The aim of this search is to find which of 10 magnesium-doped crystals that contain phosphorus has a substitution energy of 0.26 eV, within 0.04 eV. The substitution energy is calculated for one candidate at a time with MACE-MPA-0 in MACE.

For each candidate, the change in volume per atom has been determined in earlier calculations. These values are as follows.

```
candidate,crystal structure,defect,change in volume (%)
InP,rock salt,"Mg-doped, cell of 32 atoms",-0.640
AlGaIn4P6,Cm,"Mg-doped, cell of 48 atoms",-0.507
GaInP2,P3m1,"Mg-doped, cell of 32 atoms",-0.501
AlGa2AsP2,P3m1,"Mg-doped, cell of 24 atoms",1.570
Al3GaSbAs2P,Pm,"Mg-doped, cell of 32 atoms",1.050
Ga2In6As7P,Pm,"Mg-doped, cell of 32 atoms",0.936
AlInP2,P-4m2,"Mg-doped, cell of 32 atoms",0.779
Al2AsP,R3m,"Mg-doped, cell of 28 atoms",2.018
GaAlP2,P3m1,"Mg-doped, cell of 36 atoms",1.135
Al3In2AsP4,R3m,"Mg-doped, cell of 40 atoms",-0.545
```

Among magnesium-doped crystals that contain phosphorus, earlier results indicate that a larger change in volume per atom mostly goes with a higher substitution energy. The selection of candidates is guided accordingly. The search started from Mg-doped AlGaIn4P6, for which the calculated substitution energy is -0.61 eV. The result lies below the target. Accordingly, Mg-doped Al3GaSbAs2P was selected, whose change in volume per atom of 1.050 % is larger. Its calculation yielded 0.25 eV. The calculation for Mg-doped Al3GaSbAs2P gave 0.25 eV, which meets the target. This completes the search after two runs.